Which of 10 films that contain tin has a surface energy of 0.580 J/m², within 0.050 J/m²? Candidates were calculated one at a time using PET-OMat-S in UPET.

From earlier calculations, the mean nearest-neighbour distance was available for every candidate:

| candidate | crystal structure | film | mean nearest-neighbour distance (Å) |
|---|---|---|---|
| BeAg2SnSe4(100) | I-4 | 11.8 Å | 2.396 |
| Sn5Te4Se(11-20) | R-3m | 4.4 Å | 2.922 |
| Ni3Sn4(001) | C2/m | 10.0 Å | 2.568 |
| CuPdSn2(010) | Pnnm | 14.1 Å | 2.657 |
| GeSn(10-10) | NiAs type | 7.1 Å | 2.902 |
| SnPb4Se5(110) | I4/mmm | 12.1 Å | 2.862 |
| AuPdSn2(11-20) | P-3m1 | 4.2 Å | 2.709 |
| CoSn(10-10) | P6/mmm | 15.1 Å | 2.584 |
| SnAs(110) | rock salt | 4.0 Å | 2.738 |
| NbCoSn(110) | half-Heusler | 10.4 Å | 2.509 |

Earlier results for films that contain tin showed that those with a larger mean nearest-neighbour distance mostly had a lower surface energy. This trend was used to choose the next candidate.

The search started with NbCoSn(110), which gave 1.911 J/m². Since the value exceeded the target, Sn5Te4Se(11-20) was chosen for its larger mean nearest-neighbour distance of 2.922 Å. The result was 0.140 J/m². The last two results, joined by a straight line, indicated a mean nearest-neighbour distance of roughly 2.819 Å. The next candidate was SnPb4Se5(110) (2.862 Å), giving 0.115 J/m². The rule of thumb failed for SnPb4Se5(110), whose result moved further from the target. The mean nearest-neighbour distance was clearly not the only influence, and the search proceeded. With the result too low, the search moved to a smaller mean nearest-neighbour distance: AuPdSn2(11-20) (2.709 Å), which gave 0.600 J/m². This crystal satisfied the criterion, and the search was closed.